At which biaxial strain in the (0001) plane does the in-plane stress of GaN (wurtzite) reach -3.22 GPa, within 0.70 GPa? We answer this with Tersoff calculations in LAMMPS 22 Jul 2025. We can run the calculation only at -1.6, -0.8, +0.8 and +1.6 %.

We begin at -1.6 % and obtain -7.04 GPa.

The value so far is too low. Since more stretching needs more tensile stress, the next run moves to -0.8 %, which gives -3.45 GPa. This lies within the tolerance, and the search ends after two runs.